Calculations with PBEsol, performed in VASP 6.6.1, are used to find the pressure that brings the volume per atom of TiWN2 (R-3m) to 9.47 Å³ within 0.01 Å³. Only the settings 0, 1.5, 3 and 6 GPa could be sampled in the runs.

Starting at 0 GPa, the calculation yields 9.63 Å³. Because pressure lowers the volume per atom, and the current value is too high, the search was moved to 1.5 GPa. There, 9.59 Å³ was obtained. The straight line through the two latest values crosses the target at roughly 6.0 GPa. Accordingly, 6 GPa is chosen as the nearest available setting, and 9.47 Å³ is obtained. This is within the tolerance of the target, 9.47 Å³, and the search was ended after three runs.